Finding the pressure at which Hf2Sn2TeS7 (Cm) reaches a target lattice parameter c

At which pressure does the lattice parameter c of Hf2Sn2TeS7 (Cm) reach 7.16 Å, within 0.01 Å? We answer this with rev-vdW-DF2 calculations in CP2K 2026.2. We can only run the calculation at 0, 2, 4 and 6 GPa. No other settings are available.

The first setting is 0 GPa. It gives 7.41 Å. The last run gives a value that is too high. The next setting follows from the fact that pressure usually shortens the lattice parameters. It is 4 GPa, and it gives 7.23 Å. By a straight line through the last two runs, the target lies near 5.6 GPa. The nearest setting is 6 GPa. It yields 7.16 Å. That is close enough. 6 GPa gives 7.16 Å, which matches the target of 7.16 Å.